Searching crystals of two elements for a target maximum atomic spin moment

We are looking for a crystal among 11 crystals of two elements whose maximum atomic spin moment is 2.920 μB, give or take 0.070 μB. Each candidate is calculated separately with rVV10 in VASP.

From earlier calculations we already know the volume per atom of every candidate. The values are collected here:

| candidate | structure | volume per atom (Å³) |
|---|---|---|
| FeCo2 | P-3m1 | 11.3 |
| FeNi | WC type | 11.4 |
| Mn3Pt | Cu3Au type | 12.3 |
| Fe3Pt | Cu3Au type | 13.3 |
| NiO | rock salt | 9.5 |
| VMn | WC type | 12.6 |
| FePt | WC type | 14.5 |
| MnCl2 | CdI2 type | 22.7 |
| FePd | WC type | 14.2 |
| FePt2 | P-3m1 | 15.2 |
| CrB2 | P6/mmm | 7.7 |

For crystals of two elements, earlier results suggest that the volume per atom and the maximum atomic spin moment rise together: a larger volume per atom mostly means a larger maximum atomic spin moment. The choice of candidate follows this rule.

1. The first candidate is MnCl2, and its maximum atomic spin moment comes out as 4.449 μB.
2. To bring the result down, we choose FePt2, whose volume per atom of 15.2 Å³ is smaller. Its result is 2.997 μB.
3. Fitting a straight line to the last two results gives a volume per atom of about 14.8 Å³. The best match left is FePt (14.5 Å³), which comes out at 2.858 μB.

With this result, the crystal we were after has been found.